### Finding the thickness of a film with (10-10) faces that gives AlN (wurtzite) its wanted band gap

The task: find the thickness of a film with (10-10) faces that gives AlN (wurtzite) a band gap of 3.127 eV, within 0.008 eV. We use rSCAN in VASP. PBEsol provides the relaxed crystal structures that these calculations start from. Only the settings 5.4, 8.1, 10.8 and 13.5 Å are available for a run, and the search stays within them.

The search begins at 8.1 Å, which gives 2.993 eV. The result lies below the target, and one run leaves the direction open. We therefore calculate at 10.8 Å and find 3.078 eV. The direction is right, the step too small. At 13.5 Å, further along, we obtain 3.132 eV. The search ends here, since the result matches 3.127 eV within the tolerance.

We now gather the runs described so far into one table, keeping the order in which they are carried out.

| thickness (Å) | band gap (eV) |
|---|---|
| 8.1 | 2.993 |
| 10.8 | 3.078 |
| 13.5 | 3.132 |